### Tuning the density of V (bcc) by pressure

This study addressed the pressure required for a density of 6.534 g/cm³ in V (bcc), within 0.020 g/cm³. The density was calculated with PBEsol using the unnamed plane-wave code. Only the settings 0, 4, 8, 12 and 16 GPa were available for the calculations.

The first run, at 4 GPa, gave 6.658 g/cm³.

It is known that pressure raises the density. As the current value was too high, 0 GPa was tried next and yielded 6.528 g/cm³.

The target of 6.534 g/cm³ was thus met within the tolerance, and no further runs were made.

Exactly 6.534 g/cm³ would be reached at about 0.18 GPa, as estimated by interpolation between the runs.